Adjustment of biaxial strain in the (010) plane to set the band gap of MgZn7O8 (Pm)

The biaxial strain in the (010) plane is sought at which MgZn7O8 (Pm) has a band gap of 0.869 eV, with a tolerance of 0.006 eV. Calculations with PBE in CP2K decide the question. Only the settings -1.6, -0.8, 0, +0.8 and +1.6 % can be computed.

The first run, at 0 %, gives 0.964 eV. Result above target, direction unknown. Second run at +1.6 %: 0.869 eV. With this result the target of 0.869 eV is reached within the tolerance, and the search stops.